To locate the share of Cs replaced by Rb giving an electronic permittivity of 3.336 (within 0.007) for Cs2IBr (P4/mmm), a series of PBEsol calculations was run in VASP 6.6.1. The grid of settings comprised 0, 25, 50, 75 and 100 % only.

Starting at 50 %, we obtained 3.274. The result fell short of the target. With only one point available, the direction of change was unknown, and a further run at 75 % gave 3.240.

The straight line through the previous two runs crossed the target at about 4 %. At 0 %, the setting nearest to this, the value was 3.353. The target was bracketed by 0 % and 50 %, and a run at 25 % in between gave 3.316. No available setting reproduced the target of 3.336 within the tolerance. It lay between the results for the neighbouring settings 0 % and 25 %. The better of these was 0 %, with 3.353, and a straight line through both results crossed the target at approximately 11 %.